**Selecting crystals that contain chlorine by Debye temperature**

Among 13 crystals that contain chlorine, one with a Debye temperature of 190 K within 10 K is sought. PET-MAD-S 1.6 calculations in UPET 0.3.1 treat one candidate at a time.

The candidates and their mean atomic masses, known in advance:

| candidate | mean atomic mass (u) |
|---|---|
| Cs2AgAsCl6 (Fm-3m) | 66.1 |
| Cs2YAgCl6 (P4/mmm) | 67.5 |
| Rb2ClF (P4/mmm) | 56.3 |
| CsTlCl2 (P-3m1) | 102.0 |
| K2ClF (P4/mmm) | 33.2 |
| Rb4HCl3 (P4/mmm) | 56.2 |
| Cs2PtCl5F (I4mm) | 73.0 |
| TlCl (Cmcm) | 119.9 |
| Na2ClF (P4/mmm) | 25.1 |
| RbKSr2Cl6 (Cmmm) | 51.3 |
| Na2HCl (R-3m) | 20.6 |
| NaScNCl (R3m) | 29.4 |
| BaClF (P4/nmm) | 63.9 |

The candidates are crystals that contain chlorine. Earlier results for crystals that contain chlorine indicate that a higher mean atomic mass mostly comes with a lower Debye temperature, and this guides which candidate is tried. The search begins with CsTlCl2, whose Debye temperature comes out at 120 K. Below target, so a lower mean atomic mass is needed. Cs2YAgCl6, at 67.5 u, gives 189 K. This matches the target of 190 K within the tolerance, so the crystal is the one looked for.